We want to know at which pressure the lattice parameter a of Cs2AgBiIBr5 (I4mm) comes to 7.583 Å, allowing 0.020 Å either way. PBEsol calculations in Quantum ESPRESSO will tell us. In this exercise, calculations are limited to 0, 2, 4 and 6 GPa.

The calculation at 0 GPa comes out at 7.937 Å. The current value is too high. We know that pressure usually shortens the lattice parameters. That points to 4 GPa as the next setting, and it gives 7.637 Å. The result moved the right way without reaching the target. A run further on, at 6 GPa, gives 7.536 Å. The target of 7.583 Å sits between the results for 4 GPa and 6 GPa, but no setting lies between these two, and neither result is within the tolerance. The closest is 6 GPa, with 7.536 Å. A straight line through both results hits the target at about 5.1 GPa.